We want to find the strain along [001] under uniaxial stress at which PtS (P4_2/mmc) has a band gap of 1.58 eV, give or take 0.02 eV. The runs use HSE06@PBE in GPAW. Before these calculations, the structures were relaxed with a different method, r2SCAN. We can run the calculation at -1.5, 0, +1.5 and +3 %, and at no other setting.

We start at +1.5 % and obtain 1.46 eV. The value is below the target. With only one point we cannot tell the direction, so we try +3 % next and get 1.34 eV.

A straight line through the last two runs reaches the target at about 0.0 %. The nearest available setting is 0 %, which gives 1.54 eV. The result moved toward the target without reaching it. Going further, to -1.5 %, gives 1.64 eV. Neither -1.5 % nor 0 % gives a result within the tolerance, although the target of 1.58 eV lies between them and they are adjacent among the available settings. The closer of the two is 0 %, with 1.54 eV. Drawing a straight line between their results gives an estimate of about -0.6 % for the target.